The question was at which strain along [0001] under uniaxial stress the uniaxial stress of Al2AsP (R3m) reaches −4.3 GPa, within 0.4 GPa. It was answered by calculations with r2SCAN in GPAW. The answer has to be looked for among -3, -1.5, +1.5 and +3 %, since runs are possible at these settings only.

A value of 4.4 GPa was obtained from the first run, at +3 %.
So far the value is too high. The next setting, +1.5 %, was picked on the side indicated by the fact that more stretching needs more tensile stress, and it gave 2.2 GPa.
From a straight line through the last two runs, the target is expected at about −2.9 %. The closest available setting is −3 %, and it gave −4.5 GPa.
This agrees with the target of −4.3 GPa within the tolerance. In total, three runs were made.